Tuning the minimum direct gap of CsInO2 (P6_3/mmc) by varying the pressure

This section finds the pressure that gives CsInO2 (P6_3/mmc) a minimum direct gap of 2.474 eV, within 0.030 eV. All runs used LDA as implemented in GPAW. Only 0, 4, 8 and 16 GPa are available as settings for the runs.

The first run, at 0 GPa, gives 2.314 eV.

An extreme setting was tried first. It gave a value that was too low, which left settings on one side only. The second run, with 8 GPa, gave 2.629 eV.

A straight line through the last two runs points to about 4.1 GPa. The run at 4 GPa, the nearest setting, gives 2.482 eV.

The result is close enough to 2.474 eV, so no further runs were needed.